Among 9 crystals of space group P2_1, we seek one whose band gap equals 5.84 eV within 0.20 eV, evaluating the candidates one after another with r2SCAN in VASP. The crystal structures used here had been relaxed beforehand with a different method, PBE.

Each candidate's mean atomic mass, already known, appears in the table below.

```
candidate  mean atomic mass (u)
KBiP2Se6                   78.4
PdIrGe2                   111.0
FePtGe2                    99.0
CsBiP2Se6                  87.8
CoIrSi2                    76.8
RbBiP2Se6                  83.0
NaBiP2Se6                  76.8
CsPH2O4                    28.7
AlPO4                      20.3
```

For crystals of space group P2_1, earlier results indicate that the band gap is mostly smaller where the mean atomic mass is higher, and the search made use of this. For the first candidate, RbBiP2Se6, the calculation gives 2.18 eV. This is too low, so a crystal with a lower mean atomic mass comes next: CsPH2O4, whose mean atomic mass is 28.7 u. It gives 5.70 eV. Its value matches the target of 5.84 eV within the tolerance, so this crystal is the one the search was looking for.